## Screening of crystals that contain cadmium for a target mean nearest-neighbour distance

Calculations with PBEsol in VASP 6.6.1 are used to find, among 10 crystals that contain cadmium, a crystal whose mean nearest-neighbour distance equals 2.480 Å to within 0.030 Å. Only one candidate is calculated at a time. For all candidates, the mean atomic mass is available beforehand. The values are listed below.

| candidate | structure | mean atomic mass (u) |
|---|---|---|
| GaCdAsSe | R3m | 84.01 |
| RbCdCl3 | P6_3mc | 60.85 |
| Zn2CdSe3 | I-4m2 | 80.01 |
| Al2Cd4AuIr | R3m | 111.60 |
| Zn3CdHgTe5 | Cm | 114.71 |
| Rb2CdSeSO6 | R-3m | 44.58 |
| ZnCd2Te2Se | I-4m2 | 104.06 |
| CaZnCd2F8 | Immm | 40.19 |
| MgCdGeSnO6 | R3 | 42.40 |
| Cd2Co3O5 | I-4m2 | 48.16 |

The choice of the next candidate was guided by earlier results for crystals that contain cadmium, according to which the mean nearest-neighbour distance mostly rises with the mean atomic mass.

Starting with CaZnCd2F8, a value of 2.118 Å is obtained. A crystal with a higher mean atomic mass is required because the result lies below the target. Zn2CdSe3, with a mean atomic mass of 80.01 u, is calculated next and gives 2.481 Å. As this value lies within the tolerance of the target, the search among the crystals was concluded with this candidate.